For RuSi (P2_13), the strain along [110] under uniaxial stress is varied until the volume per atom reaches 12.948 Å³ within 0.008 Å³, with each run calculated by HSE06 in the unnamed code. At settings other than 0, +0.8, +1.6 and +2.4 %, no runs could be done.

The first run, at 0 %, gives 12.843 Å³. Up to this point the value was too low. It is known that stretching a crystal usually gives it more volume, so the search moved to +0.8 % and obtained 12.892 Å³.

A linear estimate from the last two runs puts the target at about +1.71 %, so the next run is at +1.6 %, the nearest setting available. It gives 12.943 Å³. This meets the target within the tolerance, which ended the search.